# Screening of aluminium-doped crystals for a given substitution energy

This report covers a search among 11 aluminium-doped crystals for a substitution energy of 0.87 eV within 0.08 eV. Each candidate is calculated separately with PBEsol in GPAW 26.7.0.

Earlier calculations give the following values of change in volume per atom for the candidates.

| candidate | crystal structure | defect | change in volume (%) |
|---|---|---|---|
| Cd2SeS | P3m1 | Al-doped, cell of 36 atoms | -0.445 |
| ZrNiSn | I-4m2 | Al-doped, −1% biaxial strain in the (001) plane, cell of 24 atoms | -0.238 |
| Au | fcc | Al-doped, cell of 27 atoms | -0.408 |
| Ge3N4 | Fd-3m | Al-doped, cell of 28 atoms | 0.199 |
| ZrHfGe2O8 | I-4m2 | Al-doped, cell of 36 atoms | -0.102 |
| Cu2ZnSnSe4 | I-4 | Al-doped, cell of 32 atoms | -1.756 |
| CdSe | zinc blende | Al-doped, cell of 32 atoms | -0.286 |
| Rh2Bi | antifluorite | Al-doped, cell of 24 atoms | -2.465 |
| HfSiC2 | R3m | Al-doped, cell of 28 atoms | 1.016 |
| ZnSiH2O4 | Pm | Al-doped, cell of 32 atoms | 0.630 |
| Si | diamond | Al-doped, cell of 32 atoms | 0.774 |

In earlier results for aluminium-doped crystals, changes in volume per atom and substitution energies mostly moved in the same direction: a larger change in volume per atom, a higher substitution energy. This trend guides the selection here. Run 1: Al-doped Cd2SeS, 0.04 eV. Since the result is below target, Al-doped ZnSiH2O4 is chosen for its larger change in volume per atom of 0.630 %. It gives 0.47 eV. Below target. The next candidate, Al-doped HfSiC2, has a larger change in volume per atom of 1.016 % and returns 0.84 eV. That matches the target of 0.87 eV, so this crystal is the one sought. The search is complete after three runs.